Which of 13 crystals that contain titanium had a formation energy of -0.3973 eV/atom, within 0.0900 eV/atom? To find out, we calculated the formation energy of one candidate at a time, using PBE in VASP. The following table shows the mean nearest-neighbour distance for each candidate, taken from earlier calculations.

```
candidate    structure  mean nearest-neighbour distance (Å)
HfTi3             Imm2                                 2.92
TiCuS2           P-3m1                                 2.49
TiBi2S6           Fdd2                                 2.24
ZrTi2Zn2Sn2       Fmmm                                 2.76
TiFe         CsCl type                                 2.56
YSc2TiO6           R32                                 2.02
Ti2WSiC2        P6_3mc                                 2.21
Ti4NiPt3Si8         Pm                                 2.44
Ti3TaSi8          C222                                 2.54
TiNbV2O8          Cmmm                                 1.96
TiRu2Mo         P4/mmm                                 2.65
TiTe         NiAs type                                 2.80
Ti2SN2          Cmc2_1                                 1.99
```

We used a trend seen in earlier results for crystals that contain titanium: those with a larger mean nearest-neighbour distance mostly had a higher formation energy. This guided which candidate we picked.

We began with Ti2WSiC2 and obtained a formation energy of -0.6375 eV/atom.

The result was below the target. We therefore picked Ti4NiPt3Si8, with a larger mean nearest-neighbour distance of 2.44 Å, and got -0.4911 eV/atom.

The last two results defined a straight line, which met the target at a mean nearest-neighbour distance of about 2.59 Å. We chose TiFe (2.56 Å) as the closest match and obtained -0.4323 eV/atom.

Since this matched the target of -0.3973 eV/atom closely enough, we had found the crystal we wanted.